# The effective electron mass of crystals that contain gallium and the search for a target value

Among 11 crystals that contain gallium, one with an effective electron mass of 0.385 mₑ, within 0.020 mₑ, is sought. Candidates are calculated one at a time with mBJ in VASP. The structures used here had earlier been relaxed with PBEsol.

Each candidate's band gap is known from earlier calculations and appears in the following table.

```
candidate	structure	band gap (eV)
Mg3AlGaO6	R3m	5.150
Ga3In3Sb3As2P	Pm	0.297
ScGaBi2O6	R-3	3.610
Al7GaN8	Cm	4.959
LuGaO3	R3c	5.394
Al3GaO6	Pm	5.117
Y2AlGaO6	P-6m2	5.001
AlGa2BAs4	Pm	0.851
Sc5AlGaN7	Cm	1.400
ScGa2InO6	P-3m1	4.183
AlGa3In2Sb6	Cm	0.626
```

Earlier results for crystals that contain gallium show that those with a larger band gap mostly have a larger effective electron mass, and this guides the choice. The first calculation, for Y2AlGaO6, gives 0.586 mₑ. Too high, so the search moves to a smaller band gap. ScGaBi2O6, at 3.610 eV, gives 0.573 mₑ. The result is too high. Next is AlGa2BAs4, whose band gap is smaller at 0.851 eV, and it gives 0.172 mₑ. The result is too low. Next is Sc5AlGaN7, whose band gap is larger at 1.400 eV, and it gives 0.445 mₑ. Going by the results so far and the rule that guided the search, the wanted crystal should have a band gap between 0.851 eV and 1.400 eV. None of the untried candidates lies in that range, so the search ends here. The closest result came from Sc5AlGaN7, with 0.445 mₑ.